Point defects in crystals that contain niobium: matching a target defect formation energy

The task is to find which of 11 point defects in crystals that contain niobium has a defect formation energy of 2.09 eV, within 0.20 eV. The defect formation energy is calculated for one candidate at a time, with PET-MAD-S 1.6 in UPET 0.3.1. The maximum shift of a host atom of every candidate is known from earlier calculations. It is listed below.

| candidate | crystal structure | defect | max. shift of a host atom (Å) |
|---|---|---|---|
| Ti3NbO8 | Cmmm | Ti vacancy (site 1 of 2), cell of 23 atoms | 0.26 |
| TaNb3C4 | Pm-3m | Nb-on-Ta antisite, cell of 32 atoms | 0.02 |
| NbPS | Immm | P interstitial, cell of 31 atoms | 1.31 |
| TiNb2AlC2 | P3m1 | Nb vacancy (site 1 of 4), cell of 47 atoms | 0.07 |
| NbN | WC type | H interstitial, cell of 37 atoms | 0.06 |
| Ta2Nb3N5 | P-6m2 | Nb vacancy (site 1 of 2), cell of 39 atoms | 0.16 |
| ZrNb3B8 | P6/mmm | Zr-on-Nb antisite, cell of 24 atoms | 0.02 |
| NbMo2CN2 | P3m1 | Mo vacancy (next to 6 N), cell of 23 atoms | 0.10 |
| TiNbC2 | P4/mmm | B interstitial, cell of 33 atoms | 0.28 |
| Nb2PC | P6_3/mmc | P-on-C antisite, cell of 32 atoms | 0.18 |
| Ta3NbC4 | I4/mmm | Nb vacancy, cell of 31 atoms | 0.09 |

Among point defects in crystals that contain niobium, a larger maximum shift of a host atom mostly goes with a higher defect formation energy. Earlier results show this. The choice of candidate follows from it. The Zr-on-Nb antisite in ZrNb3B8 is calculated first. Its defect formation energy is -0.93 eV. That is too low. The next candidate has a larger maximum shift of a host atom. It is the B interstitial in TiNbC2, with a maximum shift of a host atom of 0.28 Å. It gives 2.00 eV. It matches the target of 2.09 eV. The search stops after two runs.